# A computational search of crystals of space group P4/mmm for a specified density of states near the Fermi level

We search 13 crystals of space group P4/mmm for one with a density of states near the Fermi level of 0.90 states/eV per atom to within 0.03 states/eV per atom, computing each candidate in turn with PBEsol+SOC in FLEUR. These calculations start from structures relaxed with PBEsol. The mean atomic mass of each candidate is already known and listed below.

\begin{tabular}{lr}
\hline
candidate & mean atomic mass (u) \\
\hline
Zr2AgPt & 121.35 \\
InAgO & 79.56 \\
Zr2CuPt & 110.27 \\
LaAgPb5 & 183.25 \\
Ti2RuMo & 73.19 \\
InAuO & 109.26 \\
TiVC2 & 30.71 \\
Nb2RuMo & 95.71 \\
TiTaAl2 & 70.70 \\
LiInO & 45.92 \\
TiVB2 & 30.11 \\
Cu2RuMo & 81.03 \\
Zr2CN & 52.12 \\
\hline
\end{tabular}

Guided by earlier results for crystals of space group P4/mmm, in which the density of states near the Fermi level is mostly higher where the mean atomic mass is higher, the search proceeds accordingly.

Starting with TiVB2, we obtain a density of states near the Fermi level of 0.38 states/eV per atom.

To raise the result, the search moves to a higher mean atomic mass with Zr2CuPt (110.27 u), which gives 0.89 states/eV per atom.

With the target of 0.90 states/eV per atom met, this crystal is the one sought, found after two runs.